At which pressure does the lattice parameter a of Sr2CeWS6 (P4/mmm) come to 5.01 Å? We accept results within 0.01 Å. The calculations use SevenNet-0 in SevenNet. The runs are limited to 0, 2, 4 and 8 GPa.

We start at 0 GPa. The result is 5.07 Å. The value so far is too high. We know that pressure usually shortens the lattice parameters. So the next run used 4 GPa. It gave 4.97 Å. The last two runs give a linear estimate of about 2.4 GPa. The nearest available setting is 2 GPa. It gives 5.01 Å. So the target of 5.01 Å is met within the tolerance. It took three runs.